## A worked search: volume per atom across crystals of three elements

Which crystal should we pick? The candidates are 12 crystals of three elements. The goal is a volume per atom of 10.1 Å³, within 0.5 Å³. We compute the volume per atom of each candidate separately, with AM05 in VASP. The mean atomic mass needs no new calculation. Here are the known values for all candidates.

| candidate | mean atomic mass (u) |
|---|---|
| CoNiSe2 (R-3m) | 68.9 |
| NbMoSi (P-62m) | 72.3 |
| LiPd2Pb (Heusler) | 106.7 |
| Cd2SeS (P4/mmm) | 84.0 |
| FeNi2Sn3 (Cmmm) | 88.2 |
| Nb2AlC (P6_3/mmc) | 56.2 |
| SrMgSe2 (P4/mmm) | 67.5 |
| FeIr2Sn3 (Cmmm) | 132.7 |
| TiTaGe (I4/mmm) | 100.5 |
| TiVGe (I4/mmm) | 57.1 |
| B3PN2 (Imm2) | 15.2 |
| CrMoN2 (P-3m1) | 44.0 |

Among crystals of three elements, a higher mean atomic mass mostly goes with a larger volume per atom. This guides our choice.

1. We start with TiTaGe. The result is 16.6 Å³.
2. Since the value exceeds the target, the next candidate should have a lower mean atomic mass. This is Nb2AlC, at 56.2 u, which yields 14.4 Å³.
3. Above the target, so the next candidate should have a lower mean atomic mass. CrMoN2, at 44.0 u, gives 8.8 Å³.

So far, nothing fits. Our rule, applied to the results, narrows the mean atomic mass to the range from 44.0 u to 56.2 u. We have no untried crystal in that range. The best we found was CrMoN2, at 8.8 Å³.